The question here is which of 10 films with (0001) faces that contain oxygen has a surface energy of 0.132 J/m², within 0.030 J/m². The surface energy is calculated with PBE in GPAW, one candidate at a time. We begin from the mean nearest-neighbour distance of each candidate, known from earlier calculations and shown in the table below.

```json
[
  {"candidate": "ZnSnO3(0001)", "crystal structure": "R-3", "film": "9.5 Å", "mean nearest-neighbour distance (Å)": 2.00},
  {"candidate": "MgSiO3(0001)", "crystal structure": "R-3", "film": "9.1 Å", "mean nearest-neighbour distance (Å)": 1.83},
  {"candidate": "Al2O3(0001)", "crystal structure": "R-3c", "film": "4.4 Å", "mean nearest-neighbour distance (Å)": 1.76},
  {"candidate": "K2O(0001)", "crystal structure": "P-3", "film": "18.1 Å", "mean nearest-neighbour distance (Å)": 2.62},
  {"candidate": "Fe2O3(0001)", "crystal structure": "R-3c", "film": "8.9 Å", "mean nearest-neighbour distance (Å)": 1.89},
  {"candidate": "Rh2O3(0001)", "crystal structure": "R-3c", "film": "9.4 Å", "mean nearest-neighbour distance (Å)": 2.00},
  {"candidate": "Y2O3(0001)", "crystal structure": "P-3m1", "film": "5.9 Å", "mean nearest-neighbour distance (Å)": 2.28},
  {"candidate": "MgO(0001)", "crystal structure": "P6_3/mmc", "film": "6.3 Å", "mean nearest-neighbour distance (Å)": 2.03},
  {"candidate": "GeO2(0001)", "crystal structure": "P3_221", "film": "7.7 Å", "mean nearest-neighbour distance (Å)": 1.78},
  {"candidate": "La2O3(0001)", "crystal structure": "P-3m1", "film": "6.2 Å", "mean nearest-neighbour distance (Å)": 2.44}
]
```

For films with (0001) faces that contain oxygen, a larger mean nearest-neighbour distance mostly goes with a lower surface energy, as earlier results show. We use this to choose among the candidates. Starting with Fe2O3(0001), we obtain 1.054 J/m². Being above the target, this points to a larger mean nearest-neighbour distance, so we try K2O(0001) at 2.62 Å. It yields 0.112 J/m². The result agrees with 0.132 J/m² within the tolerance, so this is the crystal that was sought.